We want to find the pressure at which MgGeO3 (R32) has a band gap of 4.55 eV, allowing 0.02 eV either way. Each run is a calculation with HSE06@PBE in GPAW 26.7.0. The geometry of each crystal comes from an earlier relaxation with PBE, a separate method. Runs are available at 0, 2, 4 and 8 GPa and at no other settings.

Starting at 0 GPa, the calculation returns 4.43 eV.

The value from the first run, made at the end of the range, is too low. The remaining settings all lie on one side, so 2 GPa comes next. It yields 4.55 eV. That result is close enough to 4.55 eV, and we can stop.